Target: a lattice parameter c of 10.20 Å, within 0.07 Å, among 8 crystals of space group I-42d that contain sulfur. Each candidate is calculated in turn with rev-vdW-DF2 in CP2K.

The candidates, with their known mean atomic mass:

```
candidate  mean atomic mass (u)
GaAuS2                     82.7
SiS2                       30.7
LiGaS2                     35.2
AlCuS2                     38.7
AuBS2                      68.0
LiBS2                      20.5
GaCuS2                     49.3
CuBS2                      34.6
```

Among crystals of space group I-42d that contain sulfur, a higher mean atomic mass has mostly gone with a larger lattice parameter c in earlier results. The search uses this as a guide.

1. We start with LiBS2, which gives 8.16 Å.
2. Too low, so we move to a higher mean atomic mass: AuBS2, with 68.0 u, gives 8.98 Å.
3. The result is too low. Next is GaAuS2, whose mean atomic mass is higher (82.7 u), giving 10.75 Å.

No untried candidate has a mean atomic mass between 68.0 u and 82.7 u, the interval that the results and the search rule give for a target of 10.20 Å. The search therefore stops here. The nearest value was 10.75 Å, for GaAuS2.